### Which pressure brings the volume per atom of NbPCl (P-6m2) to its target value

At what pressure does the volume per atom of NbPCl (P-6m2) come to 18.000 Å³, within 0.080 Å³? To answer this, we ran calculations with PBE+D3(BJ) in VASP at a sequence of settings. The calculations could only be carried out at 0, 1.5, 3 and 6 GPa, so the answer has to be read from these settings.

At 0 GPa, the first calculation returned 18.442 Å³.

The value obtained so far was too high, and since pressure lowers the volume per atom, the search moved to 3 GPa, which gave 17.551 Å³.

Following a straight line through the previous two results, we expected to meet the target at about 1.5 GPa. The closest available setting, 1.5 GPa, gave 17.954 Å³.

Since this is within the tolerance, the search was complete.